The aim is to identify, among 9 crystals that contain lanthanum, a crystal with an elastic constant C11 within 7.0 GPa of 150.6 GPa. The elastic constant C11 is obtained with PBE in CP2K for a single candidate at a time.

Earlier calculations provide the formation energy for every candidate. These values are given in the following table.

| candidate | structure | formation energy (eV/atom) |
|---|---|---|
| LaTaGe2O8 | I-4m2 | -2.20 |
| LaYMgOs | F-43m | 0.05 |
| LaC2 | I4/mmm | -0.18 |
| LaScIn2O6 | P-6m2 | -2.21 |
| LaRu4As12 | Im-3 | -0.45 |
| LaIn2N3 | P-3m1 | -0.20 |
| LaTi2S4I | P4/mmm | -1.42 |
| LaAlO3 | R-3c | -3.24 |
| LaSn3 | Cu3Au type | -0.52 |

The choice follows a trend seen in earlier results for crystals that contain lanthanum, in which a higher formation energy mostly goes with a lower elastic constant C11.

1. The search begins with LaIn2N3. Its elastic constant C11 is calculated to be 227.0 GPa.
2. The value lies above the target. The search therefore turns to LaYMgOs, whose formation energy of 0.05 eV/atom is higher, and obtains 104.1 GPa.
3. On a linear estimate from the two most recent results, the target corresponds to a formation energy near -0.04 eV/atom. The closest remaining candidate is LaC2, at -0.18 eV/atom. Its result is 134.6 GPa.

The search ends without a match. From the results so far and the rule that guided the search, the wanted crystal should have a formation energy between -0.20 eV/atom and -0.18 eV/atom. None of the untried candidates falls in that range. The closest result was that of LaC2, at 134.6 GPa.